For Tl2CuPb2O6 (I4/mmm), we look for the pressure that brings the lattice parameter c to 22.573 Å, within 0.030 Å. Each run uses PET-MAD-S 1.6 in UPET 0.3.1. The runs are limited to 0, 2.5, 5 and 7.5 GPa, and nothing in between.

At 5 GPa, our first calculation gives 22.507 Å. Right now we are too low. Here the physics helps: pressure usually shortens the lattice parameters. That points us to 2.5 GPa, which gives 22.673 Å. No setting does the job. The neighbours 2.5 GPa and 5 GPa bracket 22.573 Å, but both miss the tolerance. Of the two, 5 GPa gets nearest, with 22.507 Å. Interpolating linearly between them, we would hit 22.573 Å at about 4.0 GPa.